**Target uniaxial stress for SrLi4Se2Br2 (P4/mmm): scan of strain along [110] under uniaxial stress**

At which strain along [110] under uniaxial stress does the uniaxial stress of SrLi4Se2Br2 (P4/mmm) reach 0.288 GPa within 0.060 GPa? Determined by calculations with PET-OMAD-S in UPET. Runs are possible only at -1.5, -0.75, +0.75 and +1.5 %.

The first run, at −1.5 %, gives −0.613 GPa. −0.75 % comes next, because the value is too low and more stretching needs more tensile stress. It yields −0.302 GPa. A straight line through the last two results points to about +0.67 %. The nearest setting, +0.75 %, gives 0.276 GPa. That matches 0.288 GPa within tolerance, and the search stops here, after three runs.